Calculations with HSE06@PBE in GPAW are used to answer one question: at which biaxial strain in its plane does HgSbSeS2 (single layer) reach a minimum direct gap of 1.935 eV, within 0.010 eV? Before these calculations, each structure had been relaxed with PBEsol. Only a fixed set of settings can be run: 0, +0.8, +1.6 and +3.2 %.

The search begins at 0 %, and this run gives 1.900 eV. The opening run, at one extreme of the settings, fell short of the target. Because of this, only settings on one side are left. We try +1.6 % next and obtain 1.990 eV.

From the last two points, a straight line predicts the target at roughly +0.62 %. At +0.8 %, the nearest available setting, we get 1.938 eV. We are now within the tolerance, and the search is complete.